# Screening crystals of two elements by effective hole mass

Question: which of the 10 crystals of two elements reaches an effective hole mass of 0.495 mₑ, within 0.030 mₑ? It is answered by calculating one candidate at a time with r2SCAN+D3(BJ)-ATM in the unnamed code.

Given data: the band gap of every candidate, taken from earlier calculations.

```
candidate    structure  band gap (eV)
Ga4C3             R-3m          0.548
Sn2O3             C2/m          1.602
GaS             P6_3mc          1.947
MgSe       zinc blende          3.395
InS             P6_3mc          1.262
InSe          P6_3/mmc          0.877
SrCl2         fluorite          5.986
AlS             P6_3mc          1.783
Cu2S          P4_32_12          0.932
CdSe       zinc blende          1.067
```

Since earlier results for crystals of two elements mostly pair a larger band gap with a larger effective hole mass, this trend directs the search. The search begins with CdSe, which gives 0.233 mₑ. Too low. Next is GaS, chosen for its larger band gap of 1.947 eV, and it gives 0.502 mₑ. Since this result meets the target within the tolerance, this crystal is the answer.